Among 13 crystals with the half-Heusler structure, we want the one whose density lies within 0.200 g/cm³ of 10.230 g/cm³. We calculate the density for one candidate at a time with PBE, using GPAW 26.7.0.

We already have the mean atomic mass for all candidates, as listed here.

```
candidate	mean atomic mass (u)
VCoSi	45.99
InIrBi	172.01
VFeSb	76.18
ZrPtSn	135.00
YAlAu	104.29
ZrCoSb	90.64
HfWSi	130.14
LiCeBi	118.68
AlCoCu	49.82
LiMgSb	51.00
NbNiSi	59.89
LiCdAs	64.76
AlCuAg	66.13
```

For crystals with the half-Heusler structure, previous results indicate that the density mostly rises with the mean atomic mass: a higher mean atomic mass tends to mean a higher density. The choice of candidate follows this trend.

The calculation for VCoSi, our first candidate, returns 5.728 g/cm³.

That is below the target, so the next candidate should have a higher mean atomic mass: LiCeBi, whose mean atomic mass is 118.68 u. It gives 7.419 g/cm³.

The result falls short, so we pick InIrBi, with a higher mean atomic mass of 172.01 u. Its result is 12.087 g/cm³.

Since the value is too high, the next choice is ZrPtSn, whose mean atomic mass of 135.00 u is lower. It yields 10.256 g/cm³.

That result is within the tolerance, so this crystal is the one sought.